The volume per atom of Sr2ZnN2 (I4/mmm) depends on the pressure. Target: 17.9 Å³, tolerance 0.2 Å³. Each run is a PBE+D4 calculation in CP2K 2026.2. The run grid is fixed at 0, 5, 10 and 20 GPa. Points between these settings cannot be run.

Run 1 at 20 GPa gives 15.7 Å³. The value so far is too low. Since pressure lowers the volume per atom, the next setting is 10 GPa. It gives 17.1 Å³. By a straight line through the last two results, the target lies at about 4.3 GPa. Closest setting: 5 GPa. It gives 18.0 Å³. The result is close enough to 17.9 Å³. The search ends here, after three runs.